## A crystal with a chosen bulk modulus among crystals that contain nitrogen

Candidates from a set of 11 crystals that contain nitrogen are calculated one at a time with PBEsol in VASP, until one shows a bulk modulus of 115.19 GPa within 8.00 GPa.

The following table gives the volume per atom of each candidate as obtained in earlier calculations.

| candidate | structure | volume per atom (Å³) |
|---|---|---|
| Al4As3N | P-43m | 18.938 |
| YMgNO | P4/mmm | 12.504 |
| YScAlN3 | P2/m | 11.373 |
| Hf2TiTaN4 | I-4m2 | 10.653 |
| HfZnN2 | R-3m | 10.927 |
| Ti2NCl | P-3m1 | 12.495 |
| ZrN | rock salt | 11.809 |
| Ta2VN3 | P-6 | 10.520 |
| Al3P2N | Imm2 | 16.450 |
| Hf3CN2 | P6_322 | 11.644 |
| Ti2N | rutile | 12.043 |

The choice follows a trend from earlier results for crystals that contain nitrogen: those with a larger volume per atom mostly show a lower bulk modulus. Starting with Ta2VN3, we find a bulk modulus of 306.27 GPa. This is too high, so we turn to a crystal with a larger volume per atom: Al3P2N, with 16.450 Å³, gives 109.60 GPa. With this result, the search finds the crystal that matches the target of 115.19 GPa.